## Finding the thickness of a film with (010) faces that gives Ta2AsP (Imm2) a target mean nearest-neighbour distance

At what thickness of a film with (010) faces does the mean nearest-neighbour distance of Ta2AsP (Imm2) come to 2.531 Å, within 0.001 Å? To find out, we ran PET-OMat-S calculations in UPET at several settings. Only the settings 5, 6.7, 8.4 and 10.1 Å are available for runs, so the search is limited to these.

The search begins at 5 Å, where the value is 2.519 Å. The first run used the setting at the very end of the range, and its result came out too low. That leaves only the settings on one side of it, so the next run used 6.7 Å, which gave 2.521 Å. That moved in the right direction without reaching the target, so we continue to 8.4 Å and get 2.531 Å. This lies within the tolerance of the target, so the search ends here, after three runs.

For reference, all of these runs are collected here in the order in which they were made.

```
thickness (Å)  mean nearest-neighbour distance (Å)
5                                            2.519
6.7                                          2.521
8.4                                          2.531
```